Candidates: 9 crystals of space group R3m. The density of each is calculated in turn with PET-OMAD-S in UPET 0.3.1 until one reaches 4.354 g/cm³ within 0.100 g/cm³. Known mean atomic mass for all candidates:

\begin{tabular}{lr}
\hline
candidate & mean atomic mass (u) \\
\hline
Cd5Te3Se2 & 110 \\
GeSn2C2 & 67 \\
TaMoCN & 76 \\
InBP2 & 47 \\
CuAgBr2 & 83 \\
In3BP4 & 60 \\
Cd2SnPb2Se5 & 115 \\
NbVSiC & 46 \\
Sc2SeC & 45 \\
\hline
\end{tabular}

Guide for crystals of space group R3m: a higher mean atomic mass mostly means a higher density, according to earlier results. Candidate 1: Sc2SeC. Result: 3.640 g/cm³. To raise the value, a crystal with a higher mean atomic mass is taken: InBP2, at 47 u. Its result is 4.386 g/cm³. The target of 4.354 g/cm³ is met by this crystal, and the search stops here.